**A worked search: matching a target net spin moment per atom among crystals that contain palladium**

Our question: among 13 crystals that contain palladium, which one has a net spin moment per atom of 1.047 μB, to within 0.030 μB? Each candidate is calculated separately with LDA in VASP 6.6.1. The geometry of each crystal comes from an earlier relaxation with PBEsol, a separate method.

The following table collects the density of states near the Fermi level of each candidate from earlier calculations.

\begin{tabular}{lrr}
\hline
candidate & structure & DOS within 0.2 eV of the Fermi level (states/eV per atom) \\
\hline
Fe2NiPd & Pmm2 & 0.9 \\
FePd & NiAs type & 0.8 \\
NiPd3 & C2/c & 1.8 \\
CoPd & WC type & 1.1 \\
Fe2Ni4PdPt & Pmmm & 0.9 \\
Fe4Co3Pd & Im-3m & 1.2 \\
Fe2PdPt & Pmmm & 0.7 \\
Mn2PdSe2S & P3m1 & 0.5 \\
Co2Pd & I4/mcm & 1.3 \\
MnCoPd3Pt3 & P-4m2 & 1.4 \\
Mn2Ni3Pd3 & P4mm & 1.1 \\
CoNiPd2 & Pmmm & 1.2 \\
MnCo3Pd2Pt2 & Pmmm & 1.7 \\
\hline
\end{tabular}

Earlier results tell us something helpful about crystals that contain palladium: those with a higher density of states near the Fermi level mostly have a smaller net spin moment per atom. We let this guide the search.

1. Starting with FePd, we get a net spin moment per atom of 1.543 μB.
2. Too high. The next candidate should have a higher density of states near the Fermi level, so we take CoNiPd2, at 1.2 states/eV per atom, and get 0.791 μB.
3. Too low. The next candidate should have a lower density of states near the Fermi level, so we take Fe2Ni4PdPt, at 0.9 states/eV per atom, and get 1.120 μB.
4. We are above the target, so we go to CoPd, whose density of states near the Fermi level of 1.1 states/eV per atom is higher. This gives 1.065 μB.

We are now close enough to the target of 1.047 μB, and this crystal is the one we wanted.